**How we set the volume per atom of Be4AlCu (F-43m) by changing the biaxial strain in the (110) plane**

We wanted to find the biaxial strain in the (110) plane at which Be4AlCu (F-43m) had a volume per atom of 9.2 Å³, give or take 0.1 Å³. For that we ran PBE in VASP. Only the settings -4.5, -3, -1.5 and 0 % are admissible for the calculations.

The first run, at 0 %, gave 9.6 Å³. Since stretching a crystal usually gives it more volume, and our value was too high, we went to -1.5 % next. It came out at 9.4 Å³.

We drew a straight line through the last two points, which hit the target near -3.0 %. We ran at -3 %, the closest setting we had, and got 9.2 Å³. This result was close enough to the target of 9.2 Å³, and the search ended after three runs.